### Finding a target effective hole mass among crystals of space group C2

The task is to find, among 12 crystals of space group C2, a crystal whose effective hole mass is 1.866 mₑ within 0.070 mₑ. I run PBEsol in VASP for one candidate after another. For each candidate, the band gap is known from earlier work, and I collect the values in the following table.

| candidate | band gap (eV) |
|---|---|
| AlIn3Hg2Te8 | 0.608 |
| Li2In2Te3S | 1.382 |
| Sc2GaInSi4O14 | 3.852 |
| K2TaNbO6 | 3.786 |
| Sc2GaInB2N6 | 1.641 |
| ZnCd2S3 | 1.263 |
| AlGa3Ag4S8 | 1.150 |
| NaLiTaNbO6 | 3.910 |
| K2Hg3Sn2S8 | 1.271 |
| AlGaAg2Se2S2 | 1.061 |
| LuYSc2Ta4O16 | 3.743 |
| Al2In2SeS5 | 1.161 |

I choose the candidates using a trend from earlier results: among crystals of space group C2, the effective hole mass is mostly larger where the band gap is larger. For K2TaNbO6, the first candidate, I get an effective hole mass of 1.620 mₑ. This is too low, so I take a crystal with a larger band gap next: NaLiTaNbO6, whose band gap is 3.910 eV. It gives 1.881 mₑ. It matches the target of 1.866 mₑ within the tolerance, so this is the crystal I was looking for.